We want a volume per atom of 9.692 Å³ for Si2C3 (R3m), within 0.020 Å³. The setting to change is the pressure. All runs are rev-vdW-DF2 calculations in VASP. The choice is limited to 0, 2, 4 and 6 GPa. A run at a setting in between is not possible.

We start at 0 GPa. The result is 9.803 Å³.

The last run gives a value that is too high. The next setting follows from the fact that pressure lowers the volume per atom. It is 2 GPa, and it gives 9.688 Å³. That is within the tolerance, so the search stops here.